The aim is to find the biaxial strain in the (001) plane that brings the strain normal to the plane of Al5NiAg2 (Pmm2) to 1.608 % with a tolerance of 0.300 %. Calculations are carried out at the MACE-MPA-0 level in MACE 0.3.16. The settings considered here are limited to -2.4, -1.2, +1.2 and +2.4 %.

A first run is performed at +1.2 % and gives -1.323 %. The result to date is too low. It is established that a crystal that is stretched in a plane usually gets thinner across it, so the search continues with -2.4 %, for which a value of 3.653 % is obtained.

A straight line through the last two runs reaches the target at approximately -0.9 %. The nearest available setting, -1.2 %, gives 1.581 %. Agreement with 1.608 % is thus achieved within the tolerance, concluding the search after three runs.